We require a crystal, from 12 films that contain oxygen, whose electron affinity is 4.295 eV (tolerance 0.090 eV). Each candidate is calculated in turn with SIESTA at the revPBE level. For each candidate, the band gap from previous calculations is tabulated below.

```
candidate,crystal structure,film,band gap (eV)
Ag6SeO2(111),–,"8 Å, Se at the surface",0.88
In2O3(0001),R-3c,4.9 Å,1.27
HfGeO4(10-10),P6_3mc,5.2 Å,1.24
Ta2O5(010),Pmmn,13.1 Å,1.13
NaBiO2(001),C2/c,9.6 Å,1.75
TiO2(001),rutile,4.4 Å,1.30
Ag2O(111),–,"8 Å, O at the surface",0.67
Nb2O5(100),C2/m,12.9 Å,1.38
YTaO4(100),I-4m2,4.0 Å,4.34
Ag6SO2(111),–,"8 Å, S at the surface",0.94
HfO2(001),rutile,8.1 Å,3.28
TiSnO4(010),–,"10 Å, O at the surface",1.36
```

Earlier results for films that contain oxygen show that those with a larger band gap mostly have a smaller electron affinity. This guides the choice of candidates.

1. The first calculation, for Nb2O5(100), yields 4.146 eV.
2. This is below the target, so a crystal with a smaller band gap was chosen next: In2O3(0001), whose band gap is 1.27 eV. It gives 4.347 eV.

The result lies within tolerance of the target of 4.295 eV, so the search closes with this crystal.